### Setting the density of Zr3N (R-3c) by biaxial strain in the (0001) plane

At which biaxial strain in the (0001) plane does the density of Zr3N (R-3c) reach 6.666 g/cm³, within 0.009 g/cm³? Calculations with r2SCAN in the unnamed plane-wave code are used to find out. The available settings are limited to -2.25, -1.5, -0.75 and 0 %.

First up is 0 %, giving 6.546 g/cm³. −1.5 % comes next, because the value is too low and stretching a crystal usually lowers its density. This run gives 6.667 g/cm³. This is close enough to 6.666 g/cm³, and the search ends.